I want to find the strain along [001] under uniaxial stress at which Nb2O5 (Cmmm) has a volume per atom of 13.828 Å³, to within 0.020 Å³. The runs use PBEsol in VASP. The setup allows runs at -1, 0, +1 and +2 %, with no settings in between or beyond these.

Starting at 0 %, the calculation gives 13.715 Å³. The value so far is too low. Since stretching a crystal usually gives it more volume, the next run moves to +1 %, which gives 13.832 Å³. The target of 13.828 Å³ is now met within the tolerance, so the search ends after two runs.